Among 8 crystals of space group Amm2, we look for a band gap of 4.827 eV, within 0.100 eV. One candidate at a time, LDA calculations in GPAW give the band gap. The following table gives the mean nearest-neighbour distance of the candidates, taken from earlier calculations.

```json
[
  {"candidate": "Al2Ga2Sb3P", "mean nearest-neighbour distance (Å)": 2.50},
  {"candidate": "RbNa5S6", "mean nearest-neighbour distance (Å)": 2.49},
  {"candidate": "ScNbPb2O6", "mean nearest-neighbour distance (Å)": 2.00},
  {"candidate": "TaWMoP3", "mean nearest-neighbour distance (Å)": 2.45},
  {"candidate": "Al4AsP3", "mean nearest-neighbour distance (Å)": 2.36},
  {"candidate": "TiGeO3", "mean nearest-neighbour distance (Å)": 1.85},
  {"candidate": "BaCaHf2O6", "mean nearest-neighbour distance (Å)": 2.13},
  {"candidate": "ZrSiO4", "mean nearest-neighbour distance (Å)": 1.70}
]
```

We choose candidates using a trend from earlier results for crystals of space group Amm2: where the mean nearest-neighbour distance is larger, the band gap is mostly smaller.

Our first calculation, for Al2Ga2Sb3P, yields 0.221 eV.

We need a higher result, so we take ZrSiO4, with a smaller mean nearest-neighbour distance of 1.70 Å. The calculation gives 4.816 eV.

This is the crystal we look for, and no further candidates are needed.